**Target ionisation energy: a search over films that contain tellurium**

This section looks for an ionisation energy of 5.926 eV among 10 films that contain tellurium, with a tolerance of 0.050 eV. Calculations use HSE06@PBE in GPAW 26.7.0 and are done one by one. The crystal structures were relaxed beforehand with PBE. Earlier calculations give the band gap for each candidate. These values are listed below.

```
candidate         crystal structure    film  band gap (eV)
As2Te3(100)                    C2/m  13.9 Å            0.9
BeTe(11-20)                wurtzite  16.0 Å            2.9
BiSb3Te5Se(010)                  Cm   4.3 Å            2.1
Pb3TeSeS(11-20)                P3m1   8.9 Å            1.7
ZnCdTeSe(11-20)                P3m1   8.7 Å            2.3
GaInTeSe(100)                    C2  12.7 Å            1.3
Mg2ZnTe2S(11-20)               P3m1   6.5 Å            2.8
MgTe(10-10)                wurtzite  12.0 Å            3.2
Zn2TeS(11-20)                   R3m   4.1 Å            3.5
Ge4SnTe4S(010)                   Cm   6.3 Å            1.0
```

Among films that contain tellurium, earlier results link a larger band gap to a higher ionisation energy in most cases. We use this to choose. The search begins with GaInTeSe(100). The calculated ionisation energy is 5.408 eV. The result falls short of the target. We move to ZnCdTeSe(11-20), with a larger band gap of 2.3 eV, and get 6.108 eV. Drawing a straight line through the last two results gives a band gap near 2.0 eV. Next is BiSb3Te5Se(010), with 2.1 eV. It gives 5.442 eV. Result: none found. The search rule and the data collected place the band gap of the wanted crystal between 2.1 eV and 2.3 eV. Every candidate not yet tried lies outside this range. The closest value was ZnCdTeSe(11-20)'s, at 6.108 eV.